Target density of NaCrO2 (C2/m) via control of biaxial strain in the (001) plane

This search determines the biaxial strain in the (001) plane that brings the density of NaCrO2 (C2/m) to 4.40 g/cm³, within 0.02 g/cm³. Calculations use PBEsol and are performed in VASP 6.6.1. Runs are available only at the following settings: -3, -1.5, 0, +1.5 and +3 %.

At -1.5 %, the calculated value is 4.54 g/cm³. The current result is too high. It is known that stretching a crystal usually lowers its density. Accordingly, 0 % is chosen next. Result: 4.44 g/cm³. The target has not yet been reached in the direction of the last step, so the setting is moved further, to +3 %. Result: 4.26 g/cm³. A setting between 0 % and +3 % is required, so the next run is at +1.5 %. The value obtained is 4.35 g/cm³. 0 % and +1.5 % are neighbouring settings, and the target of 4.40 g/cm³ lies between their results. Neither result is within the tolerance. The closer one is obtained with 0 %: 4.44 g/cm³. Linear interpolation between the two results reaches the target at about +0.7 %.